Targeting a prescribed volume per atom of HfV4C3 (P6_3/mmc) via the pressure

For HfV4C3 (P6_3/mmc), the pressure required for a volume per atom of 11.22 Å³ within 0.02 Å³ is located by successive PET-MAD-S 1.6 runs in UPET. Calculations are available only at the following settings: 0, 2.5, 5 and 7.5 GPa.

The first setting, 7.5 GPa, yields 10.81 Å³. It is known that pressure lowers the volume per atom. As the value so far is too low, the search moves to 2.5 GPa, which gives 11.07 Å³. Taking the last two results as linear gives about −0.4 GPa for the target. The nearest available setting is 0 GPa, with 11.22 Å³. With this result inside the tolerance, the search concludes after three runs.